This entry searches 13 crystals of three elements for an entropy at 298 K of 43.8 J/(K·mol of atoms) within 1.0 J/(K·mol of atoms), calculating one candidate at a time by PET-OMAD-S in UPET 0.3.1. For every candidate I already have the mean atomic mass, as the following table shows.

| candidate | mean atomic mass (u) |
|---|---|
| AlIn2P3 (Imm2) | 58.3 |
| CaNi2Si2 (I4/mmm) | 42.7 |
| LiCdBi (half-Heusler) | 109.4 |
| Si4GeC3 (P-43m) | 27.6 |
| Sc4SN3 (Pm-3m) | 31.7 |
| ScAlPd2 (Heusler) | 71.2 |
| Al2CdTe4 (I-4) | 96.7 |
| Sc2InN3 (P3m1) | 41.1 |
| LiGaSe2 (I-42d) | 58.7 |
| Zr3TiN4 (Pm-3m) | 47.2 |
| RbAuTe (P6_3/mmc) | 136.7 |
| CaNi2P2 (I4/mmm) | 43.9 |
| GaAgTe2 (I-42d) | 108.2 |

Among crystals of three elements, a higher mean atomic mass has mostly gone with a higher entropy at 298 K in earlier results. I let this guide which candidate to try.

For Si4GeC3, the first candidate, the result is 13.8 J/(K·mol of atoms). The value falls short of the target. Next comes LiCdBi, with a higher mean atomic mass of 109.4 u, and it gives 44.2 J/(K·mol of atoms). This is the crystal I was looking for.